Here the task is to tune the pressure until the lattice parameter a of Ta3NbCN3 (Cm) is 12.7873 Å, within 0.0040 Å. The runs are done with PET-OMAD-S in UPET. You can only run the calculation at the following settings: 0, 3, 6 and 12 GPa.

Our first run is at 0 GPa. The result is 12.8223 Å. At this point the result is too high, and pressure usually shortens the lattice parameters. The search therefore continues with 3 GPa, which yields 12.7879 Å. That meets the target of 12.7873 Å within the tolerance, and the search ends.